**Adjustment of biaxial strain in the (0001) plane to reach the required minimum direct gap of Si3N4 (P31c)**

The task was to find the biaxial strain in the (0001) plane at which the minimum direct gap of Si3N4 (P31c) reached 5.09 eV, within 0.02 eV. This was determined with GFN1-xTB calculations in tblite. Before these calculations, all structures were relaxed with PBE. Runs were possible only at -1, -0.5, 0, +0.5 and +1 %.

Run one was done at 0 % and gave 5.18 eV. Too high. A further run at -1 % was made to establish the direction and returned 5.37 eV.

The last two runs, joined by a straight line, indicated about +0.47 %. At +0.5 %, the closest available, the result was 5.09 eV. This was within the tolerance, and the search ended after three runs.